The task is to find the pressure at which CoGe2 (Cmce) has a lattice parameter c of 5.51 Å, to within 0.01 Å, using calculations with PBEsol in GPAW. Only 0, 2, 4 and 8 GPa are available as settings for the runs, and any answer must be chosen from among them.

At 0 GPa, where we start, the calculation gives 5.60 Å. Our current result is too high, and we know that pressure usually shortens the lattice parameters. This tells us which side of the range to search, and the next run, with 4 GPa, gives 5.55 Å. The linear estimate based on the last two runs is about 7.2 GPa. Since 8 GPa is the nearest setting we have, we run there and find 5.51 Å. This result is within the tolerance, which completes the search.